For Fe5Co4Ni (R-3m), the biaxial strain in the (0001) plane yielding a density of 8.60 g/cm³ to within 0.01 g/cm³ is sought. PBEsol calculations with VASP 6.6.1 are used for this purpose. The search was confined to the discrete settings 0, +0.75, +1.5 and +2.25 %.

An initial run at 0 % yields 8.70 g/cm³.
+0.75 % was tried next, because the value so far was too high and stretching a crystal usually lowers its density. It gave 8.60 g/cm³.
The target of 8.60 g/cm³ is thus met within the tolerance, and no further runs were required.